The task: find the biaxial strain in its plane that gives CuSnO2 (single layer) a film height of 1.57 Å, within 0.01 Å. We calculate with PBEsol in SIESTA. Only a fixed set of settings is available: 0, +0.75, +1.5 and +2.25 %.

We start at +1.5 %. The result is 1.52 Å. This is below the target. We do not yet know the direction, so a second run at +2.25 % follows. It yields 1.49 Å. Fit a straight line to the last two points. It predicts the target at about +0.25 %. At 0 %, the nearest setting, we obtain 1.57 Å. That is close enough to 1.57 Å, and we stop here after three runs.